Calculations with r2SCAN in VASP 6.6.1 are used to find the thickness of a film with (001) faces at which the work function of Ca2Sn (Pnma) equals 3.239 eV to within 0.020 eV. Relaxation of the structures had been done separately with PBE. No settings other than 4.8, 9.6, 14.4 and 19.2 Å can be run.

The first run, at 19.2 Å, gives 3.280 eV. With 9.6 Å, the next run gives 3.104 eV. This follows from the first run, which used the outermost setting and returned a value that was too high, so only one side of the range was left to search. Since the target falls between the values at 9.6 Å and 19.2 Å, 14.4 Å is run next. Result: 3.231 eV. The search ends here, since the result is close enough to the target. Total: three runs.